The question is which of 13 bismuth-doped crystals has a change in volume per atom of 2.6 %, within 0.2 %. The change in volume per atom is calculated for one candidate at a time with PBE+D3(BJ) in VASP 6.6.1. For each candidate, the table below lists the distance to the site's neighbours from earlier calculations.

```
candidate,crystal structure,defect,mean distance to neighbours (Å)
NbWSe3S,P3m1,"Bi-doped, cell of 24 atoms",3.04
Pt3Te2Se3S,P3m1,"Bi-doped, cell of 36 atoms",2.74
ZnSiN2,R3m,"Bi-doped, cell of 28 atoms",2.26
ZrPtTeSe3,P3m1,"Bi-doped, cell of 24 atoms",2.75
Ga3InTe4,P3m1,"Bi-doped, cell of 32 atoms",2.89
W2Mo2TeSe7,P3m1,"Bi-doped, cell of 36 atoms",2.83
VWS4,P-6m2,"Bi-doped, cell of 24 atoms",2.62
GaIn3TeSe3,P3m1,"Bi-doped, cell of 32 atoms",2.93
Zr2HfSeS5,P3m1,"Bi-doped, cell of 36 atoms",3.11
WMoSe2S2,P-6m2,"Bi-doped, cell of 24 atoms",2.64
VMoSe2S2,P3m1,"Bi-doped, cell of 24 atoms",2.69
WTeS,P-6m2,"Bi-doped, cell of 24 atoms",2.88
Pt4Te3Se5,P3m1,"Bi-doped, cell of 36 atoms",2.74
```

For bismuth-doped crystals, earlier results suggest that a larger distance to the site's neighbours mostly goes with a smaller change in volume per atom, and the choice of candidates follows this. The calculation for Bi-doped W2Mo2TeSe7, the first candidate, gives 3.3 %. Above target. The next choice is Bi-doped Ga3InTe4, with a larger distance to the site's neighbours of 2.89 Å, giving −0.4 %. A straight line through the last two results puts the target at a distance to the site's neighbours of about 2.84 Å. Of those left, Bi-doped WTeS comes nearest (2.88 Å). It gives −0.1 %. Summary after three runs: the search found no crystal. With 2.6 % as the target, the search rule and the results in hand place the wanted distance to the site's neighbours between 2.83 Å and 2.88 Å, and no remaining candidate has a value there. The closest result was 3.3 %, for Bi-doped W2Mo2TeSe7.